We wish to identify which of 10 crystals of space group P3m1 comes within 0.01 mₑ of an effective hole mass of 0.25 mₑ. Each candidate is calculated separately in VASP with r2SCAN+D3(BJ). All structures had been relaxed beforehand, using PBE+D3(BJ). We start from earlier calculations, which provide the band gap of each candidate. The following table summarizes them.

```
candidate    band gap (eV)
Al2Ga5InS8            1.47
GaIn3Se3S             0.87
Ga3InSeS3             1.56
Ga2TeSe               0.72
Ga4TeSe3              0.86
Ga4In4Se5S3           1.02
Al2Ga5InTe8           0.43
Al2Ga5InSe8           1.25
GaIn3Se2S2            0.85
ZnPbSeS               0.49
```

For crystals of space group P3m1, earlier results suggest a simple rule: where the band gap is larger, the effective hole mass is mostly larger as well. We let this rule guide the search.

To begin with, we calculate Ga3InSeS3 and find an effective hole mass of 0.38 mₑ. This is too high, so we next choose a crystal with a smaller band gap: Ga4In4Se5S3, whose band gap is 1.02 eV. It gives 0.30 mₑ. From a straight line through the last two results we estimate a band gap of about 0.68 eV. The best match among the remaining crystals is Ga2TeSe (0.72 eV), for which we find 0.19 mₑ. A linear estimate from the last two results suggests a band gap of roughly 0.88 eV. Among those left, GaIn3Se3S is the nearest, at 0.87 eV. Its result is 0.25 mₑ. Since the value lies within the tolerance, this is the crystal we set out to find. In total the search required four runs.